## Dependence of the mean nearest-neighbour distance of YAl8Cu4 (I4/mmm) on the biaxial strain in the (001) plane

This section determines the biaxial strain in the (001) plane that brings the mean nearest-neighbour distance of YAl8Cu4 (I4/mmm) to 2.6056 Å, to within 0.0050 Å, using PET-OMAD-S as implemented in UPET 0.3.1. Calculations are available only at the settings -1.5, 0, +1.5 and +3 %.

The first run, at 0 %, gives 2.6145 Å. It is established that stretching a crystal usually moves its atoms apart. Since the value so far is too high, the search moved to -1.5 %, where the calculation gave 2.5894 Å. The search ends without a suitable setting. The target of 2.6056 Å falls between the results for the neighbouring settings -1.5 % and 0 %, yet both lie outside the tolerance. The nearest result is that of 0 %, at 2.6145 Å, and linear interpolation places the target at about -0.5 %.